# A hunt through crystals that contain niobium for a given formation energy

Can one of 10 crystals that contain niobium reach a formation energy of −0.436 eV/atom? A match within 0.030 eV/atom counts. We test candidates one after another with PBE+D3(BJ), run in GPAW 26.7.0. Earlier calculations supply one number per candidate: its mean nearest-neighbour distance. The table gives these numbers.

| candidate | structure | mean nearest-neighbour distance (Å) |
|---|---|---|
| NbSe2 | R3m | 2.590 |
| NbInS4 | P-6m2 | 2.544 |
| Nb2Bi2TeSe7 | Pm | 2.634 |
| Ti2NbWS8 | P-6m2 | 2.429 |
| NbVW2S8 | P3m1 | 2.407 |
| NbReS4 | P-3m1 | 2.422 |
| NbSn2Te3Se3 | P3m1 | 2.765 |
| TiNbMo2S8 | P3m1 | 2.420 |
| NbWMo2Se8 | P3m1 | 2.544 |
| NbSbTe2Se2 | P-6m2 | 2.836 |

For crystals that contain niobium, earlier results point one way. When the mean nearest-neighbour distance is larger, the formation energy is mostly higher too. That helps decide which candidate to try.

The search begins with NbSn2Te3Se3. The calculation gives −0.304 eV/atom.

To bring the value down, we need a smaller mean nearest-neighbour distance. Nb2Bi2TeSe7 has 2.634 Å and gives −0.445 eV/atom.

That is close enough to −0.436 eV/atom. The search among the crystals ends here.